Searching crystals of space group Pm-3m for a target bulk modulus

Search over 10 crystals of space group Pm-3m for a bulk modulus of 83.9 GPa within 5.0 GPa. Method: LDA in CP2K 2026.2, one candidate per run.

Each candidate's mean nearest-neighbour distance, taken from earlier calculations, is listed below.

\begin{tabular}{lr}
\hline
candidate & mean nearest-neighbour distance (Å) \\
\hline
Sn3PbSe4 & 2.959 \\
Ca3AsCl3 & 2.814 \\
Sc3InB & 2.480 \\
Ca3PCl3 & 2.785 \\
Se & 2.774 \\
Cr3InN & 2.080 \\
ZnSn3S4 & 2.770 \\
Ti3CdC & 2.250 \\
Ca4Te3Se & 3.069 \\
Ca3AsBr3 & 2.900 \\
\hline
\end{tabular}

Guide: for crystals of space group Pm-3m, earlier results show a lower bulk modulus mostly where the mean nearest-neighbour distance is larger.

First: Ca3AsCl3, giving 45.4 GPa. The result is too low. ZnSn3S4, with the smaller mean nearest-neighbour distance of 2.770 Å, follows and gives 68.5 GPa. Below the target, so a smaller mean nearest-neighbour distance is needed: Sc3InB, at 2.480 Å, gives 87.2 GPa. This matches 83.9 GPa within the tolerance, so this crystal is the one looked for.